The lattice parameter a of InS (Pnnm) as a function of share of In replaced by Pb: work so far

The question for InS (Pnnm) is at which share of In replaced by Pb its lattice parameter a reaches 4.31 Å, within 0.03 Å. We answer it with r2SCAN calculations in VASP 6.6.1. We can run the calculation at 0, 6.25, 12.5 and 25 %, but not at settings between these values.

The search begins at 6.25 %, with a result of 4.57 Å.

That is too high, and one run does not tell us which way to go, so we made a second run at 12.5 %. It gives 4.31 Å. This lies close enough to the target value of 4.31 Å, so no further runs are needed.